Finding the right biaxial strain in the (0001) plane for a chosen mean nearest-neighbour distance in ZrV2Se5S (P3m1)

The question here is which biaxial strain in the (0001) plane brings the mean nearest-neighbour distance of ZrV2Se5S (P3m1) to 2.520 Å, within 0.001 Å. We answer it with PBE+D3(BJ) calculations in VASP. Results can be obtained for -3.6, -2.4, -1.2 and 0 % and nothing in between.

The first run, at 0 %, gives 2.524 Å.

With the current value too high, we can use a simple physical fact. Stretching a crystal usually moves its atoms apart. Following this, the search moves to -1.2 % and obtains 2.518 Å.

Neither -1.2 % nor 0 % works. These neighbouring settings give results on either side of the target of 2.520 Å, but both fall outside the tolerance. The best we can do is -1.2 %, which gives 2.518 Å, while a straight line between the two results crosses the target at about -0.8 %.